At which biaxial strain in the (0001) plane does the minimum direct gap of W4TeSe7 (P3m1) come to 2.397 eV, within 0.020 eV? We determine this with PBE0@PBE in GPAW 26.7.0. We use crystal structures that were relaxed beforehand with PBE+D3(BJ). Only the settings -4.5, -3, -1.5 and 0 % are open to calculation.

A first calculation at 0 % gives 2.460 eV. A first result above the target at the outermost setting leaves only one direction open. The search therefore turns to -3 % and finds 2.227 eV.

From a linear estimate through the last two runs, the target lies at about -0.8 %. The closest setting we can use is -1.5 %, which gives 2.401 eV. This lies within the tolerance of the target, so the search ends.

The following table summarises all of these runs in the sequence in which they are carried out.

```
strain (%),minimum direct gap (eV)
0,2.460
-3,2.227
-1.5,2.401
```